### Maximum zone-centre phonon frequency without LO shift among crystals that contain copper

Out of 12 crystals that contain copper, which one has a maximum zone-centre phonon frequency without LO shift of 243.03 cm⁻¹ (within 4.00 cm⁻¹)? To find out, we calculated the maximum zone-centre phonon frequency without LO shift for the candidates one after the other, using PET-OMat-S in UPET. Here is the mean atomic mass of each candidate, which is known before the search starts.

```
candidate            mean atomic mass (u)
NiCu6Pt (P4/mmm)                       79
Cu3Pd2 (R-3m)                          81
CoCu2Au3Sn6 (P-3m1)                   124
Sr2Cu2SiGe (Pmm2)                      67
NiCuSn (P3m1)                          80
Cu2AgSb (P-6m2)                        89
Co2NiCu4Ir (P4/mmm)                    78
CdCuAgSiSe4 (I-4)                      78
TiAl2Cu (R3m)                          41
Al4Ni2CuAg (P4/mmm)                    50
Zn5NiCu4 (P4/mmm)                      64
Fe3Cu4Pd3Pt2 (P2/m)                    94
```

Our choice was guided by earlier results for crystals that contain copper, where those with a higher mean atomic mass mostly have a lower maximum zone-centre phonon frequency without LO shift.

First we calculated NiCu6Pt: 247.79 cm⁻¹. The value is above the target, so we picked Cu3Pd2, which has a higher mean atomic mass (81 u). Its result is 245.58 cm⁻¹. Since this is within the tolerance of the target, we can stop here.